# Finding the pressure that gives LiTa2AgS6 (Cmmm) a set lattice parameter b

VASP calculations with r2SCAN guide the search. The target is a lattice parameter b of 9.02 Å for LiTa2AgS6 (Cmmm), within 0.01 Å. We vary the pressure. We restrict the search to the settings we can compute, which are 0, 1.5, 3, 4.5 and 6 GPa.

The first run, at 6 GPa, gives 8.97 Å. Here pressure usually shortens the lattice parameters. Our result is too low, so 3 GPa is the sensible next step. It yields 9.08 Å. The linear estimate from the last two runs is about 4.6 GPa. The nearest setting we can use is 4.5 GPa. The result is 9.02 Å. This lies within the tolerance of the target, so the search ends.